Among 10 crystals that contain tantalum, we look for a formation energy of −1.4796 eV/atom within 0.0400 eV/atom. Candidates are run one after another, with PBE+D3(BJ) in VASP.

We already have the mean atomic mass for each crystal, listed below.

| candidate | structure | mean atomic mass (u) |
|---|---|---|
| TaReMo2Te4S4 | Pm | 100 |
| TaPtS4 | C2/m | 84 |
| HfTaSi2O8 | C2/m | 45 |
| TaTe2 | R-3m | 145 |
| HfTaSe2S2 | P2/m | 97 |
| TaReMo2S8 | P-6m2 | 68 |
| TaNbSe2S2 | C2/m | 83 |
| Ta3Br8 | P-3m1 | 107 |
| YTaBr5Cl3 | P1 | 78 |
| Zr2TiTaSe8 | C2/m | 87 |

Earlier results for crystals that contain tantalum show that a higher mean atomic mass mostly goes with a higher formation energy. This guides the choice.

1. We calculate TaPtS4 first and get −0.6666 eV/atom.
2. This is too high, so we pick a crystal with a lower mean atomic mass: HfTaSi2O8, at 45 u. It gives −2.8010 eV/atom.
3. Fitting a straight line to the last two results points to about 69 u in mean atomic mass. Among those left, TaReMo2S8 is nearest with 68 u. Its result is −0.8801 eV/atom.

Across three runs, the search did not reach its goal. The data and the guiding rule place the wanted mean atomic mass between 45 u and 68 u. There is no untried candidate in that interval. The nearest value was −0.8801 eV/atom, for TaReMo2S8.